# Search for a specified effective electron mass among crystals of space group R-3m

Among 12 crystals of space group R-3m, a crystal with an effective electron mass of 0.146 mₑ within 0.020 mₑ is sought. The effective electron mass is obtained for one candidate after another from r2SCAN+D3(BJ) calculations in the unnamed plane-wave code.

Values of the band gap from earlier calculations are available for all candidates and are tabulated below.

| candidate | band gap (eV) |
|---|---|
| ScInN2 | 2.267 |
| CdCl2 | 4.160 |
| InS | 1.180 |
| GaAgO2 | 1.126 |
| La2SeCl2F2 | 3.051 |
| As2Te2S | 0.774 |
| LuYSe2F2 | 2.150 |
| MgGa2Se4 | 0.826 |
| AlAgO2 | 1.892 |
| GaIn4N5 | 0.764 |
| LiScO2 | 4.396 |
| Bi2TeS2 | 1.413 |

The selection relies on a trend seen in earlier results for crystals of space group R-3m: those with a larger band gap mostly have a larger effective electron mass.

A first calculation, for LiScO2, gives 0.601 mₑ.

With the result too high, a candidate with a smaller band gap is selected, namely ScInN2 at 2.267 eV. It yields 0.729 mₑ.

The result for ScInN2 moved away from the target, contrary to the rule of thumb. This indicates that the band gap is not the sole factor. The search continues. To lower the result, the next crystal has a smaller band gap: GaIn4N5, at 0.764 eV. Its calculation gives 0.106 mₑ.

A linear estimate from the last two results places the target near a band gap of 0.861 eV. The closest remaining candidate is MgGa2Se4, at 0.826 eV. Its result is 0.142 mₑ.

The target is met by MgGa2Se4, at 0.142 mₑ. In total, four runs were required.